The question: which of 11 crystals that contain cadmium has a c-axis Drude plasma energy of 5.1 eV, within 0.2 eV? We calculate the c-axis Drude plasma energy with r2SCAN in the unnamed plane-wave code, one candidate at a time.

For reference, these are the volumes per atom of the candidates from earlier calculations.

| candidate | volume per atom (Å³) |
|---|---|
| TiCd (P4/nmm) | 18.74 |
| CdPd (WC type) | 17.26 |
| HfCd3 (I4/mmm) | 20.98 |
| CdAg2 (R-3m) | 18.29 |
| CdSi2 (CdI2 type) | 19.90 |
| LaCd2Ge2 (P-3m1) | 25.04 |
| SrCdSi (P-6m2) | 27.07 |
| CdPt (P4/mmm) | 17.01 |
| NaCdSi (P4/nmm) | 22.98 |
| Ti2Cd (I4/mmm) | 18.17 |
| Zn2CdCu (P4/mmm) | 14.94 |

For crystals that contain cadmium, earlier results suggest a simple rule: a larger volume per atom mostly means a lower c-axis Drude plasma energy. We follow it here. We begin with CdPd, which gives 7.3 eV. Above the target, so we choose HfCd3, whose volume per atom of 20.98 Å³ is larger, and obtain 5.1 eV. So this is the crystal we wanted, and the search ends here.